At which biaxial strain in the (100) plane does the density of Ti2SnPb3O9 (P4mm) come to 8.33 g/cm³, within 0.02 g/cm³? Calculations with PBEsol in VASP give the answer. Calculations are available only at the following settings: -2, -1, 0, +1 and +2 %.

At 0 %, the first run gives 8.42 g/cm³. We know that stretching a crystal usually lowers its density. With the value too high, the next run uses +1 % and gives 8.32 g/cm³. This is within the tolerance, so the search stops here. Between the runs, the value should pass exactly 8.33 g/cm³ at about +0.90 %, judging by interpolation.